We sought, among 9 crystals of space group P3m1, a crystal with an elastic constant C13 of 35.05 GPa to within 1.00 GPa. Candidates were calculated one after another with SevenNet-l3i5+D3(BJ) using SevenNet.

Earlier calculations provide the volume per atom for all candidates, as summarised below.

| candidate | volume per atom (Å³) |
|---|---|
| GeSeS | 20.3 |
| LuYO3 | 13.0 |
| Mg3Cd3Se5S | 26.8 |
| HfSnSe3S | 24.5 |
| TiSnSe4 | 23.6 |
| MgCd3Te2Se2 | 31.2 |
| Sn2I3Br | 38.6 |
| MgZnSe2 | 24.4 |
| CaPb2I6 | 41.1 |

Among crystals of space group P3m1, a larger volume per atom has mostly been found together with a lower elastic constant C13 in earlier results, and the selection of candidates was guided accordingly.

For LuYO3, the first candidate, the calculation yields 99.60 GPa. To lower the result, we selected a crystal with a larger volume per atom: MgCd3Te2Se2, at 31.2 Å³. Its calculation yields 30.76 GPa. Fitting a straight line to the last two points, the target corresponds to a volume per atom near 30.1 Å³. Mg3Cd3Se5S, at 26.8 Å³, is the nearest candidate left and yields 36.75 GPa. The search concluded without a match. On the basis of the results obtained and the rule that guided the selection, the desired crystal should have a volume per atom between 26.8 Å³ and 31.2 Å³, but none of the untried candidates falls within this interval. The closest result was that of Mg3Cd3Se5S, at 36.75 GPa.